The task is to identify, from 14 crystals of two elements, a crystal whose minimum direct gap equals 0.538 eV within 0.100 eV. I proceed candidate by candidate, calculating the minimum direct gap with LDA in Quantum ESPRESSO 7.5. Before these calculations, I relaxed the structures with a different method, PBEsol.

For each candidate the mean atomic mass is already known. It is listed in the following table.

```
candidate	mean atomic mass (u)
CdTe (zinc blende)	120.00
CuCl (zinc blende)	49.50
CuBr (zinc blende)	71.72
HfO2 (rutile)	70.16
Cs2O (R-3m)	93.94
SnO2 (I4_1/amd)	50.24
BaO2 (I4/mmm)	56.44
GaAs (wurtzite)	72.32
MgTe (wurtzite)	75.95
Nb2O5 (Cmmm)	37.97
Sc2O3 (R-3c)	27.58
CuI (zinc blende)	95.22
Ga2O3 (C2/m)	37.49
GeO2 (P4_12_12)	34.88
```

My choice is guided by earlier results for crystals of two elements, in which those with a higher mean atomic mass mostly show a smaller minimum direct gap. The first candidate is GeO2, with a minimum direct gap of 3.299 eV. Since the value exceeds the target, the next candidate should have a higher mean atomic mass. I chose Cs2O (93.94 u) and obtained 1.397 eV. This is too high, so I turned to a crystal with a higher mean atomic mass: CdTe, whose mean atomic mass is 120.00 u. It gives 0.486 eV. That matches the target of 0.538 eV, and the search among the crystals is complete.